We searched for the biaxial strain in the (110) plane that gave SiO2 (I-42d) a volume per atom of 14.32 Å³, within 0.06 Å³. The calculations used PBEsol in Quantum ESPRESSO. We could run the calculations at -4.5, -3, -1.5 and 0 % and at no other settings.

At 0 %, the first run gave 15.13 Å³. So far the result was too high. It is known that stretching a crystal usually gives it more volume. That pointed to −1.5 % as the next setting. The run gave 14.71 Å³. From the last two runs, a straight line gave about −2.9 %. We took −3 %, the closest available. It gave 14.30 Å³. The result was close enough to the target of 14.32 Å³. The search ended after three runs.